# Which of the crystals that contain scandium has the wanted density of states near the Fermi level

Target: density of states near the Fermi level equal to 0.63 states/eV per atom within 0.03 states/eV per atom, among 15 crystals that contain scandium. Method PBE, code CP2K, one candidate per run. The input structures are PBEsol-relaxed.

The mean atomic mass of each candidate is already known:

<table>
<tr><th>candidate</th><th>structure</th><th>mean atomic mass (u)</th></tr>
<tr><td>BaSc2SnO6</td><td>P4/mmm</td><td>44.19</td></tr>
<tr><td>ScHfCu2</td><td>P4/mmm</td><td>87.63</td></tr>
<tr><td>ScTe</td><td>NiAs type</td><td>86.28</td></tr>
<tr><td>ScTaH2</td><td>Pmmm</td><td>56.98</td></tr>
<tr><td>ScZrCu2</td><td>P4/mmm</td><td>65.82</td></tr>
<tr><td>ScGa4Mo2</td><td>I4/mmm</td><td>73.68</td></tr>
<tr><td>ScZr3</td><td>Cu3Au type</td><td>79.66</td></tr>
<tr><td>ScPb2SbS6</td><td>Fm-3m</td><td>77.35</td></tr>
<tr><td>Sc6InB2Sb</td><td>P4/mmm</td><td>52.79</td></tr>
<tr><td>ScTaAlGa</td><td>Pmm2</td><td>80.65</td></tr>
<tr><td>ScVB2</td><td>P2_1/m</td><td>29.38</td></tr>
<tr><td>La2ScTiO6</td><td>Fm-3m</td><td>46.66</td></tr>
<tr><td>La2ScRuO6</td><td>P4/mmm</td><td>51.98</td></tr>
<tr><td>Ca2Mg2ScHfGe4</td><td>Amm2</td><td>64.27</td></tr>
<tr><td>ScHfCo4</td><td>F-43m</td><td>76.53</td></tr>
</table>

Previous results for crystals that contain scandium say that a higher mean atomic mass mostly means a higher density of states near the Fermi level, at least within this group. The search relies on that. First candidate: ScGa4Mo2, with a density of states near the Fermi level of 0.48 states/eV per atom. Too low. Moving to a higher mean atomic mass, I ran ScTaAlGa (mean atomic mass 80.65 u) and got 0.64 states/eV per atom. This crystal meets the target within the tolerance. Total: two runs.